Finding a crystal with a wanted electron affinity among single layers

Using r2SCAN in VASP, I calculated the electron affinity for one candidate at a time, to find which of 11 single layers reaches 1.2 eV within 0.1 eV. Before these calculations, the structures were relaxed with PBEsol.

From earlier calculations, the band gap of every candidate is already known. The values are as follows.

| candidate | band gap (eV) |
|---|---|
| BiSbI6 | 2.6 |
| Na2ReIBr5 | 1.8 |
| Sb2O3 | 4.0 |
| GaBiS3 | 1.6 |
| Hf2Se3S | 0.9 |
| Zr2TeSeS2 | 0.5 |
| ZrHf2TiS8 | 0.9 |
| RbI | 4.7 |
| Bi4Sb2Se9 | 0.9 |
| CdGeBr4Cl2 | 2.2 |
| Bi4Te3S3 | 0.7 |

Earlier results for single layers show that those with a larger band gap mostly have a smaller electron affinity. I used this to guide the choice of candidates.

For GaBiS3, the first candidate, the result was 4.7 eV. As the value was too high, I moved to RbI, whose band gap of 4.7 eV is larger. It gave 1.2 eV. The search can stop here, as this crystal matches the target value, 1.2 eV.